# Finding the share of S replaced by Se that gives SiS2 (single layer) a chosen ionisation energy

Here is our question. At which share of S replaced by Se does the ionisation energy of SiS2 (single layer) reach 6.302 eV, within 0.040 eV? We answer it with PBEsol calculations in VASP 6.6.1. The crystal structures were relaxed before these calculations. This was done with another method, PBE. Only the following settings can be chosen for a run: 0, 12.5, 50, 75 and 100 %.

At 12.5 %, the first calculation yields 6.419 eV.
The result is above the target. We do not yet know the direction to move. We try 75 % and get 6.045 eV.
From the last two runs, a linear estimate gives about 32 %. The nearest available setting is 50 %. It yields 6.222 eV.
We are left with two neighbouring settings, 12.5 % and 50 %. Their results enclose the target, 6.302 eV. Still, neither is close enough. The best we have is 50 %, which gives 6.222 eV. A linear estimate puts the target at about 35 %.